Screening films that contain tellurium by ionisation energy

The task is to find, among 9 films that contain tellurium, one with an ionisation energy of 6.63 eV within 0.05 eV. Each candidate is calculated in turn with HSE06@PBE in GPAW. The crystal structures were relaxed beforehand with another method, r2SCAN.

The band gap of each candidate is known from earlier calculations:

```
candidate        crystal structure    film  band gap (eV)
MgPb2Te2Se(110)               I4mm   9.4 Å           1.18
Zn2TeS(11-20)                  R3m   6.1 Å           2.69
Rb2TeCl6(111)                Fm-3m  12.2 Å           3.43
GeSnTeSe(11-20)                R3m  10.5 Å           0.86
Zn2TeSe(11-20)                P3m1   8.4 Å           2.73
LaAsTe(010)                   Pnma   8.3 Å           1.34
SnPbTeSe(11-20)                R3m   8.8 Å           1.30
MgZn2Te3(100)                 Imm2   4.4 Å           3.38
MgCdHgTe3(010)                Imm2   9.2 Å           1.99
```

Since earlier results for films that contain tellurium mostly pair a larger band gap with a higher ionisation energy, this trend directs the search.

First comes Zn2TeS(11-20). Its ionisation energy is 6.10 eV. The result lies below the target, so MgZn2Te3(100), whose band gap is larger at 3.38 eV, is tried. It gives 6.08 eV. Against the rule of thumb, MgZn2Te3(100) moved the value away from the target. The band gap alone does not decide, and the search goes on. To bring the value up, Rb2TeCl6(111) is taken next, since its band gap is larger (3.43 eV). The result is 6.63 eV. This is the crystal that was looked for, so the search ends here.